We look for the pressure at which Zr3TiO8 (P-4m2) has a volume per atom of 10.648 Å³. A difference of 0.020 Å³ is allowed. The runs use PBEsol in VASP 6.6.1. We can only run the calculation at 0, 2, 4 and 6 GPa. No other settings are available.

The first run, at 0 GPa, gives 10.760 Å³. From physics we know that pressure lowers the volume per atom. The current value is too high, so we move to 4 GPa. The result is 10.540 Å³. The linear estimate from the last two runs is about 2.0 GPa. The closest setting we can use is 2 GPa. There the result is 10.646 Å³. This meets the target. The search is over after three runs.